We calculate the formation energy of 11 crystals that contain indium one by one with PBE in SIESTA 5.4.2 until one lands within 0.0600 eV/atom of −0.2466 eV/atom. The following table gives the mean atomic mass of every candidate.

| candidate | mean atomic mass (u) |
|---|---|
| Ga2In3As2P3 (Cm) | 72.7 |
| AlIn4As4P (I4mm) | 81.7 |
| InSe (rock salt) | 96.9 |
| NaInO (P4/mmm) | 51.3 |
| GaIn2N3 (Cc) | 56.9 |
| ScInSi2O7 (C2/m) | 29.8 |
| Ga4In4As5N3 (P3m1) | 72.2 |
| In2GeSnO7 (Cm) | 48.5 |
| In4Sb3P (Pmm2) | 106.9 |
| YScInN3 (Cmmm) | 48.5 |
| Y2AlGaIn2N6 (Pm) | 49.0 |

Earlier results for crystals that contain indium show that a higher mean atomic mass mostly goes with a higher formation energy. This guides the choice of the next candidate.

1. The first calculation, for NaInO, returns a formation energy of −0.9432 eV/atom.
2. Below target. Next comes Ga2In3As2P3, with a higher mean atomic mass (72.7 u), and the result is −0.2831 eV/atom.

This crystal fits the target of −0.2466 eV/atom, and the search stops here.